At which biaxial strain in the (100) plane does the band gap of CuHgSBr (Pmma) reach 0.528 eV, within 0.004 eV? Calculations with PBE in GPAW 26.7.0 answer this. We can run at 0, +1, +2 and +3 %. No other settings are possible.

First run: at 0 %, the value is 0.453 eV.

The first run at an extreme setting gave a value that was too low. This leaves settings on one side only. We therefore try +1 %. The result is 0.488 eV.

By a linear estimate, the target lies at about +2.1 %. The next run is at +2 %, the nearest available setting. It yields 0.526 eV.

This falls within the tolerance of the target value, 0.528 eV. The search ends after three runs.

The runs appear below in the order in which they were carried out.

<table>
<tr><th>strain (%)</th><th>band gap (eV)</th></tr>
<tr><td>0</td><td>0.453</td></tr>
<tr><td>1</td><td>0.488</td></tr>
<tr><td>2</td><td>0.526</td></tr>
</table>